Selecting from crystals of three elements a crystal with a required density

The target is a density of 3.914 g/cm³, within 0.100 g/cm³, among 11 crystals of three elements. Calculations with rev-vdW-DF2 in VASP were done for one candidate at a time. For each candidate, the known mean atomic mass is shown in the table below.

| candidate | mean atomic mass (u) |
|---|---|
| Ge3SnI8 (P-6m2) | 113 |
| VSbS4 (P2/m) | 50 |
| InCuO (Pma2) | 65 |
| VClO (P2/c) | 34 |
| Sn4TeSe3 (P4mm) | 105 |
| Bi4Te3Se3 (C2/m) | 146 |
| RhAsSe3 (C2/m) | 83 |
| MoSn2S6 (R-3) | 58 |
| NbMoN2 (P4/mmm) | 54 |
| Al2SbAs (P4/mmm) | 63 |
| Si3Sn2C (P3m1) | 56 |

The choice of candidates was guided by earlier results for crystals of three elements, in which a higher mean atomic mass is mostly accompanied by a higher density. The search started with InCuO, giving a density of 6.104 g/cm³. The value is above the target, so the next candidate has a lower mean atomic mass. This is VClO (34 u), which gives 3.676 g/cm³. Based on a straight line through the last two results, the mean atomic mass needed is about 37 u. The closest remaining candidate is VSbS4 (50 u), giving 3.943 g/cm³. As this falls within the tolerance, this crystal is the one sought, and no further crystals were examined.